## Finding the biaxial strain in the (0001) plane that gives Ti3GeC2 (P6_3/mmc) a target volume per atom

The aim is to find the biaxial strain in the (0001) plane at which Ti3GeC2 (P6_3/mmc) has a volume per atom of 11.800 Å³, to within 0.040 Å³. Calculations use PET-OMAD-S in UPET 0.3.1. Calculations can be done at -2.4, -1.2, 0, +1.2 and +2.4 % only.

A first calculation at +2.4 % yields 12.405 Å³. The value so far is too high. Since stretching a crystal usually gives it more volume, the next setting is +1.2 %. It gives 12.200 Å³. Drawing a straight line through the last two results gives about -1.1 %. At -1.2 %, the nearest setting, the result is 11.796 Å³. This value is within the tolerance of the target. The search took three runs in total.